Which of 8 crystals that contain zinc has a band gap of 2.39 eV, within 0.07 eV? The band gap is calculated with PBE in VASP 6.6.1, one candidate at a time.

Earlier calculations give the formation energy of each candidate, listed in the table below.

```
candidate,formation energy (eV/atom)
MgZn2Cd2O5 (C2/m),-1.408
MgZn3O4 (Cc),-1.748
MnZnCo2F8 (Pm),-2.029
Zn3As2 (Ia-3),-0.115
ZnSiAsP (I2_12_12_1),-0.251
ZnPd3O4 (Pm-3n),-0.566
ZnHgC2O6 (R-3),-1.195
Mg2ZnSiO5 (Cmme),-2.441
```

Since earlier results for crystals that contain zinc show the band gap mostly falling as the formation energy rises, we choose candidates with this in mind. The first candidate is MnZnCo2F8, and its band gap comes out as 0.48 eV. The result is below the target. The next candidate should have a lower formation energy, so we take Mg2ZnSiO5 (-2.441 eV/atom) and obtain 2.41 eV. We have found the crystal we were looking for, which ends the search.